## Pressure as a control on the maximum zone-centre phonon frequency without LO shift of Mg2TiSiO6 (R3)

At which pressure does the maximum zone-centre phonon frequency without LO shift of Mg2TiSiO6 (R3) reach 744.03 cm⁻¹, within 2.00 cm⁻¹? We answer this with PBE calculations in VASP. The choice of settings is limited to 0, 3, 6 and 9 GPa.

At 6 GPa, the first calculation yields 729.85 cm⁻¹.

Too low, but a single point does not tell the direction. The second run, at 9 GPa, gives 742.84 cm⁻¹.

The deviation from the target of 744.03 cm⁻¹ is within the tolerance, so no further runs are needed.